**Targeting a prescribed density of BaSr3Si4N8 (Cm) via the biaxial strain in the (001) plane**

The target is a density of 4.338 g/cm³ ± 0.010 g/cm³ for BaSr3Si4N8 (Cm). The biaxial strain in the (001) plane is varied and each setting is evaluated with CHGNet 0.3.0 in the chgnet package. Calculations are available only at the following settings: -1.5, 0, +1.5 and +3 %.

An initial run at 0 % gives 4.523 g/cm³. The result so far is too high. Given that stretching a crystal usually lowers its density, +1.5 % is chosen next and yields 4.429 g/cm³. From a straight line through the last two runs, the target lies at about +3.0 %. The run at +3 %, the closest available setting, gives 4.344 g/cm³. As this is within tolerance of the target value, no further runs are needed.